Search over biaxial strain in the (001) plane for a target density in Ti2SiGe3 (C222)

Calculations with PBEsol in Quantum ESPRESSO 7.5 were run to find the biaxial strain in the (001) plane that brought the density of Ti2SiGe3 (C222) to 6.50 g/cm³ within 0.02 g/cm³. Only the settings -2, -1, 0, +1 and +2 % were available for runs.

The first run, at 0 %, gave 6.28 g/cm³.

It was known that stretching a crystal usually lowers its density. As the current value was too low, the search moved to -1 %, which gave 6.39 g/cm³.

A linear estimate from the last two results put the target at about -2.0 %. The run was made at -2 %, the closest setting, and gave 6.50 g/cm³.

This satisfied the target value, 6.50 g/cm³, within the tolerance. The search was stopped after three runs.